To find where the minimum direct gap of AlGaO3 (R3c) comes to 6.31 eV, within 0.01 eV, we vary the strain along [0001] under uniaxial stress and calculate each setting with GLLB-SC in GPAW 26.7.0. A prior relaxation with PBEsol fixes the crystal structures used here. Each candidate setting must come from this list: 0, +0.8, +1.6 and +2.4 %.

We start at 0 % and obtain 6.53 eV. No setting lies past the first one, and that first run gives a value that is too high. The search therefore turns to the remaining side and tries +1.6 %, which produces 6.39 eV. A straight line through the last two runs reaches the target at about +2.51 %. The nearest available setting is +2.4 %, and it gives 6.31 eV. This one is within the tolerance, and the search finishes.

The table that follows brings the runs together in the order in which we performed them.

| strain (%) | minimum direct gap (eV) |
|---|---|
| 0 | 6.53 |
| 1.6 | 6.39 |
| 2.4 | 6.31 |